**Pt4Si3Ge (Pm): setting the volume per atom by strain along [010] under uniaxial stress**

At what strain along [010] under uniaxial stress does the volume per atom of Pt4Si3Ge (Pm) reach 15.802 Å³, within 0.006 Å³? Calculations with PBE in VASP answer this. We may pick from -1.6, -0.8, 0, +0.8 and +1.6 %. No other setting can be run.

The first run, at 0 %, gives 15.757 Å³. Our value is too low. Because stretching a crystal usually gives it more volume, the search moves toward +0.8 %. That run gives 15.788 Å³.

The change helped, but the target is not reached yet. Next is +1.6 %, further along. It gives 15.818 Å³. No setting meets the tolerance. The target of 15.802 Å³ lies between the results for +0.8 % and +1.6 %, which are neighbours. Neither is close enough. The closest is +0.8 %, with 15.788 Å³. A straight line between the two results reaches the target at about +1.17 %.

All runs so far appear in the next table. They are given in the order in which they were made.

| strain (%) | volume per atom (Å³) |
|---|---|
| 0 | 15.757 |
| 0.8 | 15.788 |
| 1.6 | 15.818 |